# MgZnTe2 (P3m1): finding the biaxial strain in the (0001) plane that gives a chosen mean nearest-neighbour distance

For MgZnTe2 (P3m1), the aim is a mean nearest-neighbour distance of 2.7017 Å within 0.0020 Å. The biaxial strain in the (0001) plane is varied, and each setting is calculated with PBE+D3 in VASP 6.6.1. The calculations are restricted to the following settings: -2.4, -1.2, 0, +1.2 and +2.4 %.

We begin at 0 %, which yields 2.6901 Å. With the value too low, the choice of the next setting follows from the fact that stretching a crystal usually moves its atoms apart. Accordingly, +1.2 % is tried next, and it yields 2.7008 Å. Since this matches the target of 2.7017 Å within the tolerance, no further runs are needed.